Adjustment of biaxial strain in the (100) plane to meet a mean nearest-neighbour distance specification for ZnSnO3 (C2/m)

This memo reports a search for the biaxial strain in the (100) plane at which ZnSnO3 (C2/m) has a mean nearest-neighbour distance of 1.970 Å, to within 0.001 Å. All runs use rigid-ion Morse in LAMMPS 22 Jul 2025. Only the following settings can be checked: -0.8, 0, +0.8 and +1.6 %.

At +0.8 %, the starting point, the result is 1.967 Å. So far the value is too low, and stretching a crystal usually moves its atoms apart. On that basis +1.6 % is next. Outcome: 1.970 Å. This lies within tolerance of the target of 1.970 Å, and the search ends after two runs.